Finding the pressure that gives LiLaHfTiO6 (F-43m) a target band gap

Calculations with PBEsol in SIESTA are used to find the pressure at which LiLaHfTiO6 (F-43m) has a band gap of 2.28 eV, within 0.01 eV. A prior relaxation with PBE provided the crystal structures for these calculations. Runs are available only at the following settings: 0, 2.5, 5 and 10 GPa.

A first calculation at 2.5 GPa gives 2.31 eV. The result lies above the target. To find the direction, a second run at 5 GPa is needed, and it gives 2.34 eV.

Drawing a straight line through the last two results puts the target near 0.0 GPa. The next run uses 0 GPa and gives 2.28 eV. This value is close enough to the target, and the search stops here.